This part searches for a value of the biaxial strain in its plane that brings the mean nearest-neighbour distance of PbO (single layer) to 2.353 Å. Results within 0.002 Å count as a match. The method is PBE, and the program is GPAW. The calculations can only be done at -2, -1, 0, +1 and +2 %.

At 0 %, the first run gives 2.344 Å. So far the result is too low. Since stretching a crystal usually moves its atoms apart, the next setting should be +1 %. The run with +1 % gives 2.353 Å. The target of 2.353 Å is met within the tolerance. The search took two runs.